We determine the pressure at which the lattice parameter a of Ga2InAsP2 (P3m1) reaches 3.961 Å to within 0.005 Å, using PET-MAD-S 1.6 calculations in UPET. The settings considered here are limited to 0, 2, 4 and 6 GPa.

Starting at 4 GPa, we obtain 3.923 Å.

The present value is too low. Because pressure usually shortens the lattice parameters, the appropriate next setting is 0 GPa, and this yields 3.997 Å.

A linear estimate based on the last two runs places the target near 1.9 GPa. The closest setting available is 2 GPa, which yields 3.958 Å.

As this matches 3.961 Å within the tolerance, the procedure is complete after three runs.